We ask at which pressure the lattice parameter c of Ni3Cu3Sn2 (R-3m) reaches 20.7695 Å, within 0.0400 Å. We answer this with PET-OMat-S calculations in UPET. Calculations are available only at 0, 5, 10 and 20 GPa.

Our first run uses 20 GPa and returns 20.2310 Å.
The current result is too low. It is known that pressure usually shortens the lattice parameters. This points to 5 GPa, which yields 20.7801 Å.
This agrees with the target within the tolerance, and the search ends.
The exact value 20.7695 Å corresponds to roughly 5.29 GPa, by interpolation between the runs.